## Search for the share of Nd replaced by La at which NdS (rock salt) reaches a given Debye temperature

At which share of Nd replaced by La does the Debye temperature of NdS (rock salt) reach 295.7 K, within 0.7 K? Calculations with MACE-MPA-0 in MACE 0.3.16 answer this. The available settings are 0, 25, 50 and 100 %. Runs at other settings are not possible.

At 100 %, the first calculation gives 299.8 K. The first run used an end of the available range and gave a value above the target. Only settings on one side remain, so 25 % is run next. It gives 292.4 K. From a straight line through the last two results, the target lies near 58 %. At 50 %, the closest available setting, the result is 295.9 K. With this result inside the tolerance, the search for 295.7 K is complete.